Using the unnamed code with r2SCAN, the search determines the share of Si replaced by Sn at which the lattice parameter c of Si3GeO8 (P2/m) equals 9.23 Å, within a tolerance of 0.06 Å. Calculations are limited to a fixed set of settings, namely 0, 33.3, 66.7 and 100 %.

Starting at 33.3 %, the workflow obtains 8.81 Å.

The value lies below the target. Since one run alone does not reveal the direction, a second run is made at 100 %, which gives 9.36 Å.

The runs at 33.3 % and 100 % fall on either side of the target, so 66.7 % is tried between them, giving 9.07 Å.

The settings 66.7 % and 100 % are neighbours among those available, and the target of 9.23 Å lies between their results, yet neither result falls within the tolerance. The closest is 100 %, with 9.36 Å. A straight line between the two results reaches the target at about 85 %.